### Which of the point defects in crystals that contain tungsten has the wanted substitution energy

Among 9 point defects in crystals that contain tungsten, I searched for one with a substitution energy of 1.61 eV, to within 0.07 eV, calculating candidates one by one with PET-MAD-S 1.6+D3(BJ) in UPET.

The distance to the site's neighbours of each candidate is known from earlier calculations:

| candidate | crystal structure | defect | mean distance to neighbours (Å) |
|---|---|---|---|
| WTeSe | Cm | Nb-doped, cell of 24 atoms | 2.72 |
| W2TeS3 | P3m1 | Br-doped, cell of 24 atoms | 2.61 |
| W2Se3S | P3m1 | P-doped, cell of 24 atoms | 2.42 |
| W4TeSe6S | P3m1 | Br-doped, cell of 48 atoms | 2.56 |
| WMoS4 | R3m | P-doped, +1% biaxial strain in the (0001) plane, cell of 24 atoms | 2.42 |
| WSeS | P-6m2 | Te-doped, cell of 24 atoms | 2.71 |
| WMo3S8 | Pmm2 | As-doped, cell of 24 atoms | 2.55 |
| WMoSe2S2 | P3m1 | N-doped, cell of 24 atoms | 2.02 |
| W3MoTe8 | Pmm2 | Br-doped, cell of 24 atoms | 2.57 |

Among point defects in crystals that contain tungsten, a larger distance to the site's neighbours has mostly gone with a lower substitution energy in earlier results, so I let that guide which candidate to try.

1. The first run, on Br-doped W3MoTe8, gives 0.03 eV.
2. That is too low, so I take a crystal with a smaller distance to the site's neighbours: P-doped W2Se3S, with 2.42 Å. It gives 1.45 eV.
3. To bring the value up I go to a smaller distance to the site's neighbours: N-doped WMoSe2S2 at 2.02 Å gives 1.54 eV.

I stopped here, since this crystal fits the target of 1.61 eV.